The aim is to find the share of S replaced by Se at which the band gap of MgS (rock salt) reaches 1.740 eV, within 0.050 eV. This is determined by calculations with WC in Elk 10.4.9. The crystal structures were relaxed beforehand with PBE, a different method from the one used for these values. Calculations can be carried out only at the following settings: 0, 50, 75 and 100 %.

The initial run is made at 50 % and gives 2.110 eV. With the value too high and the trend unknown, the next run is placed at 75 %, giving 1.881 eV. The straight line through the two most recent points crosses the target at about 90 %. A run at 100 %, the nearest available setting, gives 1.760 eV. This result lies within the tolerance, and the search ended.